At which share of O replaced by S does the density of BeO (P4_2/mnm) come to 2.70 g/cm³, within 0.03 g/cm³? This is determined from PBEsol calculations carried out in VASP 6.6.1. The set of settings at which runs are possible is limited to 0, 25, 87.5 and 100 %.

The first run, at 0 %, gives 2.90 g/cm³. The search began at an extreme of the available settings. The value obtained there was too high, which leaves only settings on one side. Of these, 87.5 % is taken next and gives 2.36 g/cm³. A linear estimate from the last two runs gives about 32 %. Since 25 % is the nearest available setting, it is used next, yielding 2.70 g/cm³. Since this is within the tolerance, the search terminates here, having required three runs.